Target: a volume per atom of 24.181 Å³ for Al4TeSeS2 (P3m1), to within 0.020 Å³, by varying the strain along [1-100] under uniaxial stress. Calculations were done with PBE+D3(BJ) in GPAW 26.7.0. The settings open to us are limited to -1.5, -0.75, 0, +0.75 and +1.5 %.

Starting at 0 %, we obtain 24.241 Å³.

The current value is too high. As stretching a crystal usually gives it more volume, -0.75 % is the sensible next step, and it gives 24.141 Å³.

No available setting hits 24.181 Å³ closely enough. It sits between the values for the neighbouring settings -0.75 % and 0 %, with -0.75 % the closer at 24.141 Å³. A linear estimate between the two reaches the target at about -0.45 %.